Calculations with PBEsol in FLEUR determine at which pressure the net spin moment per atom of Co6WMo (P-6m2) reaches 0.136 μB within 0.004 μB. Before the calculations, each structure was relaxed with PBE. Runs exist for 0, 5, 10, 15 and 20 GPa and for no other setting.

A first run at 0 GPa gives 0.193 μB. The first run used an extreme setting and gave a value above the target, so only settings on one side remain. The next is 5 GPa, which gives 0.175 μB. A straight line through the last two runs reaches the target at about 15.8 GPa. The nearest available setting, 15 GPa, gives 0.134 μB. The target of 0.136 μB is thus met within tolerance, after three runs.

The following table collects all runs from the preceding description, in the order in which they were made.

```
pressure (GPa),net moment per atom (μB)
0,0.193
5,0.175
15,0.134
```